### Identifying, among crystals that contain tin, a crystal with a specified minimum direct gap

The search covers 14 crystals that contain tin, of which one with a minimum direct gap of 0.732 eV, to within 0.080 eV, is required. Each candidate is calculated individually with PBE in GPAW. For each candidate, the mean nearest-neighbour distance has been determined in earlier calculations. These values are collected below.

| candidate | mean nearest-neighbour distance (Å) |
|---|---|
| Si3Sn (Pmn2_1) | 2.4197 |
| SnS (zinc blende) | 2.8215 |
| SnPb4Te4Se (Imm2) | 3.1447 |
| MgAg2SnS4 (I-4) | 2.4776 |
| Rb4SnO4 (P-1) | 2.3741 |
| MgCd2SnO4 (P4mm) | 2.1528 |
| Cs2SnF6 (P-3m1) | 2.2783 |
| Cs2SnI3Br3 (Fmm2) | 3.0657 |
| Sn4SeS7 (R3m) | 2.6094 |
| HfSi2SnO8 (Immm) | 1.8629 |
| TiSnO4 (Pmn2_1) | 2.0086 |
| SiGeSnS6 (Cc) | 2.2200 |
| Si3Ge4Sn (Pmm2) | 2.4566 |
| Al2SnO5 (P-1) | 1.9021 |

For crystals that contain tin, earlier results suggest that a larger mean nearest-neighbour distance usually accompanies a smaller minimum direct gap, and the candidates are chosen with this in mind.

The search begins with Sn4SeS7, whose minimum direct gap is calculated to be 0.979 eV. This result is too high, so a crystal with a larger mean nearest-neighbour distance is taken next: SnS, with a mean nearest-neighbour distance of 2.8215 Å. It gives 0.720 eV. The result matches the target of 0.732 eV, so this crystal is the one sought.